Which of these 10 crystals of three elements has a volume per atom of 10.36 Å³, within 0.20 Å³? We'll check them one by one, using PBEsol in the unnamed code. We don't have to calculate the mean atomic mass. It's already known for every candidate:

```
candidate            mean atomic mass (u)
LuTaO4 (C2/c)                          70
Mg5CuO6 (Cm)                           23
SnPI (Cm)                              92
InNiAg (I4mm)                          94
MnFeP2 (Pmn2_1)                        43
Ti3Al3C5 (P6_3/mmc)                    26
ZrSi2N4 (R3m)                          29
Si2GeO6 (C2)                           25
TaAl2Ru (I4/mmm)                       84
MoGeC2 (P3m1)                          48
```

In crystals of three elements, earlier results link the two. A higher mean atomic mass mostly means a larger volume per atom. We let that steer the choice.

We start with MoGeC2. Its volume per atom comes out at 12.26 Å³. The value is too high, so we move to a lower mean atomic mass. We take MnFeP2 (43 u) and get 11.02 Å³. Too high. So next we want a lower mean atomic mass. That's ZrSi2N4, at 29 u. It gives 10.37 Å³. Good. This is the crystal we wanted.